## Finding the thickness of a film with (10-10) faces that gives SiC (NiAs type) a target mean nearest-neighbour distance

We want to find the thickness of a film with (10-10) faces at which SiC (NiAs type) has a mean nearest-neighbour distance of 1.988 Å, to within 0.001 Å, using PBEsol in Quantum ESPRESSO 7.5. The calculations can only be carried out at 5, 7.4, 9.9 and 12.4 Å, so the answer has to come from among these settings.

A first run at 5 Å comes out at 1.966 Å. Since the extreme setting we began with gave a value that was too low, the search could only proceed in one direction. Running 9.9 Å next gave 1.988 Å. This meets the tolerance, and the search is finished.